A target maximum zone-centre phonon frequency without LO shift among crystals of four elements

Target: a maximum zone-centre phonon frequency without LO shift of 569 cm⁻¹, within 30 cm⁻¹. Candidates: 12 crystals of four elements. Each is calculated in turn with PBE, using the unnamed plane-wave code.

Earlier calculations give the mean nearest-neighbour distance of each candidate:

| candidate | mean nearest-neighbour distance (Å) |
|---|---|
| Al6As3P2N (P31m) | 2.215 |
| GeBiSbSe4 (I-4m2) | 2.864 |
| Mg2HfSiO6 (R3) | 1.896 |
| Ba2H3S6N (P-62m) | 1.789 |
| Ca2CdHgS4 (P3m1) | 2.616 |
| KLaSn2O6 (Pmm2) | 2.205 |
| CsLuTi2O6 (Amm2) | 1.989 |
| MgCd2WO6 (I4/m) | 2.021 |
| Na2CoSnO4 (C2/m) | 2.188 |
| LaYAl2O6 (P-3m1) | 1.959 |
| Zr2HfTiSe8 (P-4m2) | 2.665 |
| AlInSbN (P3m1) | 2.175 |

Since earlier results for crystals of four elements mostly pair a larger mean nearest-neighbour distance with a lower maximum zone-centre phonon frequency without LO shift, the search is guided by the mean nearest-neighbour distance.

CsLuTi2O6 is calculated first and gives 699 cm⁻¹. Too high, so next a crystal with a larger mean nearest-neighbour distance: AlInSbN, at 2.175 Å. It gives 646 cm⁻¹. The result is above the target. A larger mean nearest-neighbour distance is needed, so Al6As3P2N (2.215 Å) comes next and gives 573 cm⁻¹. With this result the target 569 cm⁻¹ is met, and this crystal is the answer.